Finding the thickness of a film with (001) faces that gives TiN (rock salt) the mean nearest-neighbour distance we want

We want the thickness of a film with (001) faces at which the mean nearest-neighbour distance of TiN (rock salt) reaches 2.099 Å, within 0.001 Å, and we find it with SevenNet-0 calculations in SevenNet. The runs are limited to 6.3, 10.5, 14.7 and 18.9 Å, and nothing in between.

Running first at 10.5 Å, we get 2.094 Å. We need a higher value but can't tell the direction from one run, so we check 18.9 Å. It gives 2.099 Å. Close enough: the result sits within the tolerance, so the search ends here.